# Finding the biaxial strain in the (0001) plane that gives GaAlAs2 (R3m) the wanted density

Goal: find the biaxial strain in the (0001) plane that brings the density of GaAlAs2 (R3m) to 4.63 g/cm³ within 0.01 g/cm³, using GFN1-xTB calculations in tblite 0.8.0. My runs are limited to -2.4, -1.6, -0.8 and 0 %.

At 0 % the result is 4.48 g/cm³.

The value so far is too low. Since stretching a crystal usually lowers its density, I moved to -0.8 %, which gave 4.53 g/cm³.

A straight line through the last two runs reaches the target at about -2.40 %. The nearest available setting is -2.4 %, which gives 4.63 g/cm³.

This value is acceptable, and I stopped the search.